We search 10 crystals of three elements for a minimum direct gap of 2.0 eV within 0.3 eV, running G0W0@PBE in VASP on one candidate after another. Before these runs, PBEsol relaxes each crystal structure. Below, the table shows the mean atomic mass already available for all candidates.

\begin{tabular}{lrr}
\hline
candidate & structure & mean atomic mass (u) \\
\hline
MgZnO2 & P4mm & 30.42 \\
YAlS3 & R-3c & 42.41 \\
NaLi2F3 & Immm & 15.64 \\
Ba2HfO4 & I4/mmm & 73.88 \\
B3SbO6 & C2 & 25.02 \\
KZnF3 & cubic perovskite & 32.29 \\
Ga3SbP2 & I-4m2 & 65.48 \\
Al2CS & P3m1 & 24.51 \\
RbLiS & P4/nmm & 41.49 \\
Sc2GaN3 & P3m1 & 33.61 \\
\hline
\end{tabular}

Earlier results show a trend within crystals of three elements. A higher mean atomic mass mostly comes with a smaller minimum direct gap, which points to the next candidate.

1. Starting with RbLiS, we obtain 4.7 eV.
2. That is too high, so the next candidate has a higher mean atomic mass: Ga3SbP2, at 65.48 u. It gives 1.2 eV.
3. The result falls short of the target. We move to a lower mean atomic mass and take YAlS3 (42.41 u), which yields 2.5 eV.

After three runs, the search stops with no hit. The rule that guides it points to a mean atomic mass from 42.41 u to 65.48 u, and the remaining candidates all lie outside that window. YAlS3 comes closest, with 2.5 eV.